This problem asks for the biaxial strain in the (001) plane that brings the mean nearest-neighbour distance of BaSrZrTiO6 (Pmm2) to 2.113 Å, within 0.001 Å. Each run is an r2SCAN calculation in the unnamed code. Calculations can be carried out only at the following settings: 0, +1.5, +3 and +4.5 %.

A first run is made at +1.5 %. It gives 2.125 Å.
The result so far is too high, and since stretching a crystal usually moves its atoms apart, the setting 0 % is the appropriate next step. It gives 2.113 Å.
The result agrees with the target of 2.113 Å within the tolerance, so the search is complete after two runs.